**Finding a given maximum zone-centre phonon frequency without LO shift among crystals that contain cadmium**

Task: find which of 11 crystals that contain cadmium has a maximum zone-centre phonon frequency without LO shift of 306 cm⁻¹, within 30 cm⁻¹. Maximum zone-centre phonon frequency without LO shift calculated one candidate at a time with PBEsol in VASP. Known values of bulk modulus from previous calculations, per candidate:

| candidate | bulk modulus (GPa) |
|---|---|
| Cd6Te5Se (Cm) | 43.1 |
| MgZnCd2S4 (R3m) | 63.2 |
| HfCdAs2O8 (I-4m2) | 160.0 |
| SrHf2CdO6 (Fm-3m) | 177.9 |
| CdPb2Te2S (P-3m1) | 53.5 |
| Zn2CdTe3 (P3m1) | 46.6 |
| Cd4SiGeO8 (P3m1) | 108.0 |
| CdPbS2 (R-3m) | 71.6 |
| Cd2HgS3 (Imm2) | 60.8 |
| ZnCdSi2As4 (I-4) | 71.0 |
| CdPtS2 (P4/mmm) | 121.8 |

Earlier results for crystals that contain cadmium show that a higher bulk modulus mostly goes with a higher maximum zone-centre phonon frequency without LO shift. This guides the choice of candidates here. Start with Cd6Te5Se: 173 cm⁻¹. To bring the result up, MgZnCd2S4 is calculated next, with a higher bulk modulus of 63.2 GPa. It gives 373 cm⁻¹. Linear estimate puts the bulk modulus at about 56.5 GPa, so CdPb2Te2S (53.5 GPa) is next. It gives 186 cm⁻¹. Estimate by straight line: bulk modulus ≈ 59.7 GPa. Next Cd2HgS3 (60.8 GPa): 291 cm⁻¹. This crystal fits. No further candidates checked.